# Search for a prescribed band gap among crystals of space group R3m

Using GPAW 26.7.0 with SCAN, we screen 12 crystals of space group R3m one by one for a band gap of 0.43 eV within 0.10 eV. From earlier calculations, the candidates have the following mean nearest-neighbour distances:

| candidate | mean nearest-neighbour distance (Å) |
|---|---|
| AlGaSbAs | 2.51 |
| HfSiC2 | 1.97 |
| K2TaNbO6 | 2.07 |
| KAsCO | 1.75 |
| Cd2TeSe | 2.69 |
| Ga2BiAs | 2.53 |
| SrZrO3 | 2.18 |
| SrHfO3 | 2.18 |
| KNO3 | 1.55 |
| Ga2AsP | 2.39 |
| SrTiO3 | 2.05 |
| In2AsP | 2.57 |

The choice is guided by earlier results for crystals of space group R3m: those with a larger mean nearest-neighbour distance mostly have a smaller band gap. The first candidate, AlGaSbAs, gives 0.71 eV. Since the value lies above the target, we turn to In2AsP, whose mean nearest-neighbour distance is larger at 2.57 Å. It gives 0.39 eV. This crystal meets the target of 0.43 eV, ending the search after two runs.